**Volume per atom of MnGa4 (Im-3m) against biaxial strain in the (001) plane, aiming for a target value**

We want the biaxial strain in the (001) plane that brings the volume per atom of MnGa4 (Im-3m) to 17.256 Å³, give or take 0.040 Å³. Calculations with PBEsol, run in GPAW 26.7.0, are used to find it. Worth bearing in mind that runs are limited to -1.2, 0, +1.2 and +2.4 %.

A first calculation at +2.4 % comes out at 17.529 Å³.

+1.2 % was chosen next because stretching a crystal usually gives it more volume and the last value was too high. It comes out at 17.235 Å³. That is near enough to 17.256 Å³. Search finished after two runs.